The aim here is to find the share of Te replaced by S at which PbTe (rock salt) has a density of 8.554 g/cm³ to within 0.030 g/cm³. We address this with LDA in VASP. Runs are available at 0, 25, 50, 75 and 100 % and at no other settings.

The first run, at 50 %, gives 8.211 g/cm³.

The result is below the target, but from one run the direction to take is unclear. A run at 0 % gives 8.537 g/cm³. The result falls within the tolerance, so this setting is the one we keep.